Search for the strain along [100] under uniaxial stress at which Ni2SiGe (Pmc2_1) reaches a given transverse strain

Goal: a transverse strain of 1.21 % for Ni2SiGe (Pmc2_1), within 0.10 %, by varying the strain along [100] under uniaxial stress. All runs use MACE-MPA-0 in MACE. Each run must use one of the following settings: -3, -1.5, +1.5 and +3 %.

The first run, at +1.5 %, gives -0.60 %. The value is too low, and a crystal that is stretched in one direction usually shrinks across it. The next setting is therefore -1.5 %, with a result of 0.60 %.

The last two runs give a linear estimate of about -3.0 %, so the next run is at -3 %, the nearest available setting. It gives 1.22 %. This meets the target 1.21 % within the tolerance. The search ends here, after three runs.